Search over strain along [0001] under uniaxial stress for a target minimum direct gap of BaLiBi (P-62m)

Runs with PBEsol in FLEUR were carried out on BaLiBi (P-62m) to find the strain along [0001] under uniaxial stress that gives a minimum direct gap of 0.43 eV, within 0.01 eV. Prior to these calculations, all structures were relaxed with PBE. The runs are limited to -1, 0, +1 and +2 %, and no other settings can be calculated.

A first run was made at 0 %, giving 0.49 eV.

As the value is too high and the direction could not yet be judged, a second run was carried out at +1 %. A value of 0.53 eV was obtained.

A straight line through the last two runs reaches the target at about -1.5 %. The nearest available setting, -1 %, was run next and gave 0.43 eV.

The tolerance is met, so the search is ended here.